At what biaxial strain in the (0001) plane does the strain normal to the plane of Si3C (R3m) reach -0.766 %, within 0.200 %? Calculations with PBEsol in SIESTA answer this. Only -2.4, -1.2, +1.2 and +2.4 % can be used as settings.

At -2.4 %, the first result is 1.305 %. So far the result is too high. Since a crystal that is stretched in a plane usually gets thinner across it, the search moves to -1.2 %. The value there is 0.617 %. The last two points, joined by a straight line, meet the target at about +1.2 %. The closest setting on offer is +1.2 %. There the value is -0.807 %. The result meets the target within the tolerance. No further runs are needed.